Calculations with SevenNet-l3i5 in SevenNet 0.13.0 are used to search 13 crystals of space group Imma that contain oxygen for one whose shear modulus comes to 63 GPa, allowing a deviation of 2 GPa, with one candidate calculated at a time. Earlier calculations have already provided the formation energy for every candidate, and these values are collected below.

| candidate | formation energy (eV/atom) |
|---|---|
| Al2CuS2O2 | -1.44 |
| ScAlO3 | -3.19 |
| CsTeSeO6 | -0.93 |
| CdAl2O4 | -2.25 |
| MgGaInO4 | -1.97 |
| GaBiO3 | -1.46 |
| MgAlGaO4 | -2.55 |
| RbTeSeO6 | -0.93 |
| ZnAlInO4 | -2.01 |
| MgZnSnO4 | -1.83 |
| LaLuZr2O7 | -3.43 |
| LaYHf2O7 | -3.58 |
| BaYO3 | -2.72 |

Earlier results for crystals of space group Imma that contain oxygen show that those with a higher formation energy mostly have a lower shear modulus, and this trend guides the choice of candidates.

The search opens with LaYHf2O7, for which the shear modulus comes to 88 GPa.

Since this is too high, a crystal with a higher formation energy is taken next: CdAl2O4, with a formation energy of -2.25 eV/atom, which gives 76 GPa.

The result lies above the target, so the next candidate should have a higher formation energy. This is GaBiO3, whose formation energy is -1.46 eV/atom, and it yields 57 GPa.

Drawing a straight line through the two most recent results places the target near a formation energy of -1.71 eV/atom, so MgZnSnO4, the closest of those left at -1.83 eV/atom, is calculated next and yields 52 GPa.

Contrary to what the rule of thumb suggests, the value for MgZnSnO4 lies further from the target, and the formation energy clearly does not account for everything. The search proceeds nonetheless. With the value too low, the next choice is ZnAlInO4, which has a lower formation energy of -2.01 eV/atom and gives 72 GPa.

The last two results, joined by a straight line, point to a formation energy of about -1.93 eV/atom. The search therefore continues with MgGaInO4, whose formation energy of -1.97 eV/atom is the closest among those left, and obtains 62 GPa.

This is accordingly the crystal that the search set out to find.